At which share of Ca replaced by Mg does the lattice parameter a of CaO (rock salt) reach 4.2595 Å, within 0.0300 Å? We answer this with rigid-ion Morse calculations in LAMMPS 22 Jul 2025. Runs can be performed at 0, 25, 50, 75 and 100 %, but not at any intermediate setting.

Our first run is at 75 % and gives 4.4346 Å. That is above the target. A second run, at 50 %, gives 4.5755 Å and shows the direction.

Since the value moved away from the target, we turn to 100 %, which yields 4.2402 Å. The result falls within the tolerance, and no further runs are needed. Interpolated between the runs, 4.2595 Å is reached at roughly 97.5 %.

For reference, all of these runs are collected below in the order they were carried out.

| share replaced (%) | a (Å) |
|---|---|
| 75 | 4.4346 |
| 50 | 4.5755 |
| 100 | 4.2402 |